For Ti3CoPd2Ge3 (Amm2), we search for the biaxial strain in the (001) plane that gives a density of 7.90 g/cm³, with a tolerance of 0.01 g/cm³. The calculations use PBEsol in CP2K. The settings we are able to run are -0.5, 0, +0.5 and +1 %, and no others.

We start at 0 % and get 7.86 g/cm³.
It helps to remember that stretching a crystal usually lowers its density. Our value is too low, so −0.5 % is the next setting on the right side, and it gives 7.90 g/cm³.
The result lies within the tolerance, which completes the search.